The task is to find, among 14 crystals of space group Cc, a crystal whose density is 4.454 g/cm³ within 0.070 g/cm³. Each candidate is calculated in turn with GFN1-xTB, using tblite.

Each candidate comes with its mean atomic mass, which is already known:

\begin{tabular}{lr}
\hline
candidate & mean atomic mass (u) \\
\hline
Ga3AlAs4 & 67.0 \\
Al3GaP4 & 34.3 \\
Al3As2P & 43.6 \\
Ga3As2P & 65.0 \\
In4AsP3 & 78.4 \\
GaAlAs2 & 61.6 \\
Al2GaAs3 & 58.1 \\
GaAl3As4 & 56.3 \\
Si2Ge3Sn & 65.5 \\
Si2GeN4 & 26.4 \\
SiSn & 73.4 \\
Al2AsP & 40.0 \\
Ga2InAsP2 & 65.2 \\
Ga3InAs4 & 78.0 \\
\hline
\end{tabular}

For crystals of space group Cc, earlier results link mean atomic mass and density: where the mean atomic mass is higher, the density is mostly higher. This trend guides the choice.

1. For the first candidate, In4AsP3, the result is 4.832 g/cm³.
2. Above the target: the next choice is Ga3AlAs4, with a lower mean atomic mass of 67.0 u, giving 4.752 g/cm³.
3. Too high, so we move to a lower mean atomic mass. For GaAlAs2, with 61.6 u, the result is 4.490 g/cm³.

This is the crystal sought. It was found after three runs.